Using revTPSS in VASP 6.6.1, we look for the biaxial strain in the (0001) plane that brings the minimum direct gap of LaGaO3 (R-3c) to 3.418 eV, within 0.050 eV. The crystal structures were relaxed beforehand with PBE. The runs are restricted to -1.2, 0, +1.2 and +2.4 %. No other settings can be used.

The search begins with a run at +2.4 %, giving 3.035 eV. The first setting tried sits at the edge of the range, and the result was too low. Only settings on one side are left to try. +1.2 % comes next and yields 3.299 eV. The last step went the right way but not far enough, so the next run is at -1.2 %, further on. It gives 3.840 eV. Since the results at -1.2 % and +1.2 % bracket the target, we try 0 %, which lies between them, and get 3.567 eV. Since 0 % and +1.2 % are next to each other among the settings and the target of 3.418 eV lies between their results, there is nothing further to try. Neither is within the tolerance. The nearer result is 3.299 eV, for +1.2 %, and a straight line between the two reaches the target at about +0.7 %.

Summary of runs, earliest first:

| strain (%) | minimum direct gap (eV) |
|---|---|
| 2.4 | 3.035 |
| 1.2 | 3.299 |
| -1.2 | 3.840 |
| 0 | 3.567 |